Selecting a crystal with a prescribed density from crystals of space group R3m that contain sulfur

Which of 14 crystals of space group R3m that contain sulfur has a density of 6.6 g/cm³, within 0.1 g/cm³? The density is calculated with Stillinger-Weber in LAMMPS for one candidate at a time.

The candidates and their known mean atomic mass are listed in the table below.

```
candidate,mean atomic mass (u)
Zn7Se3S4,59
CdHgSeS,106
ZnCd3Se3S,84
Zn4HgTe2S3,81
Zn4CdSeS4,58
CdZnS2,60
Cd7SeS6,76
Hg4Te2SeS,146
Cd8Te3Se4S,102
Cd4HgSe4S,100
Cd7Se3S4,82
Cd3Hg2SeS4,95
Zn4CdSe3S2,67
Zn5Se4S,67
```

Among crystals of space group R3m that contain sulfur, a higher mean atomic mass mostly goes with a higher density, according to earlier results. The search makes use of this. The search starts with CdZnS2, whose density comes out as 4.5 g/cm³. To raise the value, the next candidate is CdHgSeS, with a higher mean atomic mass of 106 u. Its result is 6.7 g/cm³. The crystal therefore meets the requirement, and no further candidate is examined.